The task is to find the strain along [0001] under uniaxial stress that brings the mean nearest-neighbour distance of CdSe (wurtzite) to 2.656 Å, within 0.001 Å. Each run is a calculation with PBE+D3 in VASP. The choice of setting is limited. A run can be made at -3, -1.5, 0, +1.5 and +3 % only.

The search starts at 0 %, which gives 2.648 Å. So far the result is too low. It is known that stretching a crystal usually moves its atoms apart. The search therefore moves to +1.5 %. The value there is 2.652 Å. A straight line through the two latest results suggests about +3.0 %. Since +3 % is the nearest setting, we run there. It gives 2.656 Å. The target of 2.656 Å is thus met. The search required three runs.

For reference, the runs are listed below in the order in which they were made.

```
strain (%)	mean nearest-neighbour distance (Å)
0	2.648
1.5	2.652
3	2.656
```